Among 13 crystals of space group P4mm that contain tin, we look for a volume per atom of 17.7 Å³, allowing a tolerance of 0.4 Å³. The volume per atom is computed with PBEsol in VASP 6.6.1, one candidate at a time. The mean atomic mass of each candidate is already known and is listed below.

```
candidate,mean atomic mass (u)
In4Ni3Sn,94
Mn3Ni3Sn2,72
In4Au3Sn,146
In4Ag3Sn,113
TiGe2SnO6,41
ZnSn2Pb3S6,93
BeSn2Pb2Te5,130
TiSnPb2O6,68
Ni3Ag3Sn2,92
CoAu2Sn,143
InAg9AuSn,117
InCuSn,99
Cu4SnAs,75
```

Earlier results for crystals of space group P4mm that contain tin show a tendency for the volume per atom to be larger when the mean atomic mass is higher. This is used to guide the selection.

Starting with In4Au3Sn, we obtain a volume per atom of 21.7 Å³. With the result above the target, we continue with In4Ag3Sn, whose mean atomic mass is lower at 113 u. It gives 21.4 Å³. The result lies above the target. Moving to a lower mean atomic mass, we calculate Ni3Ag3Sn2 (mean atomic mass 92 u) and find 15.2 Å³. A straight line through the last two results puts the target at a mean atomic mass of about 100 u. Of the crystals left, InCuSn comes nearest, with 99 u, and gives 20.3 Å³. The last two results define a straight line that reaches the target at a mean atomic mass of about 95 u. The nearest candidate still available is In4Ni3Sn, with 94 u, and its result is 17.7 Å³. No further crystals need to be examined, since this one meets the target within the tolerance.